### Matching a target volume per atom within a set of crystals of space group R-3m

We sought, among 13 crystals of space group R-3m, one with a volume per atom of 23.513 Å³, within 0.600 Å³. The volume per atom was calculated for one candidate at a time, using rev-vdW-DF2 in VASP.

Known values of the mean atomic mass for all candidates are given in the following table.

```
candidate	mean atomic mass (u)
O	16.00
GePbI2Cl2	100.75
Li2Mg3F8	18.37
InTe	121.21
In2S3	65.16
Al4P3	28.69
Pb4As2Te2S5	107.24
As2Te2Se	96.80
GaS	50.89
Sb2S3	67.94
AlS	29.52
GeBi2As2I2	127.75
BaGeI2F2	83.63
```

Among crystals of space group R-3m, a higher mean atomic mass has mostly gone with a larger volume per atom in earlier results. The search was guided by this relation.

Starting with Li2Mg3F8, we obtain a volume per atom of 11.379 Å³.

The result falls short of the target. Moving to a higher mean atomic mass, we calculated BaGeI2F2 (83.63 u) and obtained 28.097 Å³.

Following the linear estimate of about 65.74 u for the mean atomic mass, the next candidate was In2S3 (65.16 u), which yields 22.492 Å³.

Assuming a linear relation between the last two points, the target corresponds to a mean atomic mass of roughly 68.52 u. Among the candidates left, Sb2S3 is closest at 67.94 u, and it yields 24.278 Å³.

With the results in hand and the search rule applied, the wanted crystal is expected to have a mean atomic mass between 65.16 u and 67.94 u. Among the candidates not yet tried, none lies in that range, and the search therefore ends here. The closest value was found for Sb2S3, namely 24.278 Å³.